**Setting biaxial strain in the (0001) plane to reach a given density in MgCN2 (R-3m)**

MgCN2 (R-3m): vary biaxial strain in the (0001) plane until the density is 2.311 g/cm³ (tolerance 0.007 g/cm³). Calculated with PBE using SIESTA 5.4.2. Runs are available only at -1.2, 0, +1.2 and +2.4 %.

The first calculation, at 0 %, gives 2.358 g/cm³. Because stretching a crystal usually lowers its density, a value that is too high calls for a step toward +1.2 %. Run at +1.2 %: 2.311 g/cm³. The result is close enough to 2.311 g/cm³. Search ends.